### Matching a prescribed maximum zone-centre phonon frequency without LO shift within crystals that contain nitrogen

This section identifies which of 11 crystals that contain nitrogen has a maximum zone-centre phonon frequency without LO shift of 475 cm⁻¹, within 10 cm⁻¹. The maximum zone-centre phonon frequency without LO shift is calculated for one candidate at a time with MACE-MPA-0 in MACE 0.3.16. Values of mean nearest-neighbour distance for the candidates, obtained in earlier calculations, are collected in the table below.

\begin{tabular}{lrr}
\hline
candidate & structure & mean nearest-neighbour distance (Å) \\
\hline
TiSnN2 & R-3m & 2.25 \\
ZrNb2CrN4 & Cm & 2.16 \\
ZrTi2N2O & I4mm & 2.12 \\
GdYN2 & P4/mmm & 2.48 \\
GeSn2N4 & P2\_1/m & 1.93 \\
NbCrN2 & P4/mmm & 2.15 \\
Ga2In3AsN4 & R3m & 2.14 \\
Hf3Ge3N8 & Pm & 1.92 \\
Ta2NbN3 & Amm2 & 2.22 \\
AlGa2SbAs2N2 & P3m1 & 2.11 \\
TaSbN2O & Fmmm & 2.07 \\
\hline
\end{tabular}

In earlier work on crystals that contain nitrogen, crystals with a larger mean nearest-neighbour distance were mostly found to have a lower maximum zone-centre phonon frequency without LO shift. The search uses this tendency to select candidates.

Ga2In3AsN4 is taken first and gives 566 cm⁻¹. Since the result is too high, TiSnN2 is chosen next for its larger mean nearest-neighbour distance (2.25 Å). Its calculation yields 470 cm⁻¹. With its result inside the tolerance, this crystal is the one sought, and no further candidates are examined.